Density among crystals of space group Cm

Which of 12 crystals of space group Cm has a density of 3.18 g/cm³, within 0.20 g/cm³? The density is calculated with rev-vdW-DF2 in VASP, one candidate at a time. The mean atomic mass of each candidate is already known and listed below.

<table>
<tr><th>candidate</th><th>mean atomic mass (u)</th></tr>
<tr><td>Ta2W4C5N</td><td>98</td></tr>
<tr><td>Be2Br3Cl</td><td>49</td></tr>
<tr><td>Ga8Te2Se3S3</td><td>72</td></tr>
<tr><td>GeSnBi4Se8</td><td>119</td></tr>
<tr><td>BiSb3Te5Se</td><td>129</td></tr>
<tr><td>Al8Te2Se3S3</td><td>50</td></tr>
<tr><td>Pt2Se3S</td><td>110</td></tr>
<tr><td>GaSb3Te2S4</td><td>82</td></tr>
<tr><td>Sn4SbAs3Te8S2</td><td>106</td></tr>
<tr><td>Bi5SbTe4S5</td><td>122</td></tr>
<tr><td>In8Te2Se3S3</td><td>94</td></tr>
<tr><td>Nb4Te7Se</td><td>112</td></tr>
</table>

The search draws on a trend seen earlier for crystals of space group Cm: a higher mean atomic mass mostly comes with a higher density.

The first candidate is GeSnBi4Se8, with a density of 7.02 g/cm³. Above target, so the search moves to GaSb3Te2S4, with a lower mean atomic mass (82 u), and obtains 5.23 g/cm³. The result exceeds the target. Moving to a lower mean atomic mass, we take Ga8Te2Se3S3 (72 u), which gives 4.70 g/cm³. To bring the value down, Al8Te2Se3S3 is chosen for its lower mean atomic mass of 50 u. It yields 3.28 g/cm³. This is the crystal the search was looking for.